The target is a mean nearest-neighbour distance of 2.450 Å, with a tolerance of 0.040 Å. The candidates are 13 crystals of space group P-6. The mean nearest-neighbour distance comes from PBE calculations in SIESTA, one crystal at a time. For all candidates, the mean atomic mass is known in advance. It is listed here.

| candidate | mean atomic mass (u) |
|---|---|
| TaNbN2 | 75.5 |
| Ni3Ir3Si2Ge | 97.9 |
| Ta5NbN6 | 90.1 |
| TaMoN2 | 76.2 |
| Si3Ge3N8 | 29.6 |
| LiMgPt4 | 135.3 |
| Ta3Al3N8 | 52.6 |
| V3Al3N8 | 24.7 |
| Zr3Si3N8 | 33.6 |
| Ba2CuTe3 | 120.2 |
| TaNb2V3N6 | 50.3 |
| Nb3Al3N8 | 33.7 |
| CaHgGeSe3 | 91.7 |

Earlier results for crystals of space group P-6 show that a higher mean atomic mass mostly goes with a larger mean nearest-neighbour distance. This guides the choice of candidates. Starting with TaMoN2 gives 2.074 Å. The result is below the target. The next candidate should have a higher mean atomic mass. Ba2CuTe3, at 120.2 u, gives 2.817 Å. A straight line through the last two results puts the target at a mean atomic mass of about 98.5 u. Of the candidates left, Ni3Ir3Si2Ge comes nearest, with 97.9 u. It gives 2.351 Å. Search closed without a match after three runs. The results so far and the search rule put the wanted mean atomic mass between 97.9 u and 120.2 u. No untried candidate has a mean atomic mass in that interval. The closest result was that of Ni3Ir3Si2Ge, at 2.351 Å.